Calculations with SevenNet-l3i5 in SevenNet are used to find the share of N replaced by C at which the lattice parameter a of TiSiGe2N4O2 (P1) comes to 5.18 Å, within 0.01 Å. Calculations can be carried out only at the following settings: 0, 8.33, 12.5 and 25 %.

A first run was made at 12.5 %, giving 5.25 Å.

The result is too high. Since one run does not show which way to go, a second run was made at 25 %, giving 5.31 Å.

Since the last step moved away from the target, a run on the other side, at 0 %, was made and gave 5.18 Å.

This agrees with the target of 5.18 Å within the tolerance. The search is therefore completed, after three runs.